At which biaxial strain in the (0001) plane does Te (P3_121) reach a strain normal to the plane of 1.3 %, within 0.1 %? This is determined by calculations with PBE in VASP 6.6.1. Calculations are available only at -2, -1, +1 and +2 %.

At +1 %, the first calculation yields -0.6 %.

Value so far: too low. Physically, a crystal that is stretched in a plane usually gets thinner across it. The search therefore moves to -1 %, with the result 0.6 %.

Fitting a straight line to the last two results puts the target near -2.2 %. The run at -2 %, the closest available setting, gives 1.3 %.

This is within the tolerance, and the search ends.

All runs, in chronological order:

\begin{tabular}{lr}
\hline
strain (\%) & normal strain (\%) \\
\hline
1 & -0.6 \\
-1 & 0.6 \\
-2 & 1.3 \\
\hline
\end{tabular}